The question is which of 10 crystals of space group Pnma has a shear modulus of 48.1 GPa, within 3.0 GPa. I calculated the shear modulus one candidate at a time with PET-MAD-S 1.6 in UPET. From earlier calculations I already had the mean nearest-neighbour distance of each candidate:

| candidate | mean nearest-neighbour distance (Å) |
|---|---|
| CuPSe | 2.2196 |
| NaMgF3 | 2.0369 |
| TiPtSi | 2.4671 |
| CaPb2 | 3.2580 |
| KTlTe | 3.2926 |
| LaSeBr | 3.0383 |
| ZrPtSi | 2.5773 |
| KSn3P3 | 2.6591 |
| CuAsS2 | 2.2398 |
| ThPd | 2.9850 |

I chose the next candidate using a trend from earlier results: for crystals of space group Pnma, a larger mean nearest-neighbour distance mostly means a lower shear modulus.

For CuAsS2, my first candidate, the shear modulus is 21.1 GPa. That is too low. The next candidate has a smaller mean nearest-neighbour distance. It is NaMgF3, at 2.0369 Å, and it gives 46.5 GPa. So this is the crystal I was looking for.